**Finding the thickness of a film with (10-10) faces that gives ZnTe (wurtzite) a target electron affinity**

Here we search for the thickness of a film with (10-10) faces that brings the electron affinity of ZnTe (wurtzite) to 3.03 eV within 0.01 eV, using PBE+D3(BJ) in SIESTA 5.4.2. The crystal structures were relaxed beforehand with a different method, PBEsol. Keep in mind that runs are possible only at 3.7, 7.4, 11.1 and 14.8 Å.

The starting run at 11.1 Å comes out at 3.06 eV.

Since the result is too high and one run gives no direction, we add a run at 3.7 Å. It gives 2.59 eV.

Since the results at 3.7 Å and 11.1 Å are on opposite sides of the target, the next run is at 7.4 Å, in between. It gives 3.03 eV.

This matches the target of 3.03 eV within the tolerance, so the search stops after three runs.

The following table summarises the runs discussed so far, from first to last.

```
thickness (Å)	electron affinity (eV)
11.1	3.06
3.7	2.59
7.4	3.03
```